Biaxial strain in the (001) plane as a control on the mean nearest-neighbour distance of ZrSi (Pnma)

For ZrSi (Pnma), the question is which biaxial strain in the (001) plane yields a mean nearest-neighbour distance of 2.56 Å within 0.01 Å. Calculations with PBEsol, carried out in SIESTA, provide the answer. It should be kept in mind that the calculations were restricted to -3, -1.5, 0, +1.5 and +3 %.

We begin at 0 %, where the calculation yields 2.59 Å. The current value is too high, and the physics offers a clear guide here: stretching a crystal usually moves its atoms apart. Following this, the search turns to -1.5 %, where the value is 2.56 Å. The value falls within the tolerance, and the search stops here, having used two runs.